Finding the biaxial strain in its plane that gives WMoS4 (single layer) a chosen band gap

What biaxial strain in its plane brings the band gap of WMoS4 (single layer) to 1.634 eV? We accept anything within 0.020 eV and find it with PBE calculations in FLEUR MaX-R8.1. These calculations use structures that were relaxed with a different method, LDA. Keep in mind that runs are possible only at 0, +0.75, +1.5 and +2.25 %, and at no other setting.

The first run is at 0 %, and it gives 1.852 eV. Starting at the edge of the available settings gave a value above what we want. Nothing lies past that edge, so the search can only continue inward, with +0.75 %. That run gives 1.786 eV. If we draw a straight line through the last two points, it hits the target near +2.48 %. So we run at +2.25 %, the closest available setting, and get 1.456 eV. From the last two runs, a linear estimate says about +1.44 %. We go to +1.5 %, as close as we can get, and the result is 1.634 eV. That is within the tolerance of the target, so the search ends here.

Every run mentioned so far appears in the table below, earliest first.

<table>
<tr><th>strain (%)</th><th>band gap (eV)</th></tr>
<tr><td>0</td><td>1.852</td></tr>
<tr><td>0.75</td><td>1.786</td></tr>
<tr><td>2.25</td><td>1.456</td></tr>
<tr><td>1.5</td><td>1.634</td></tr>
</table>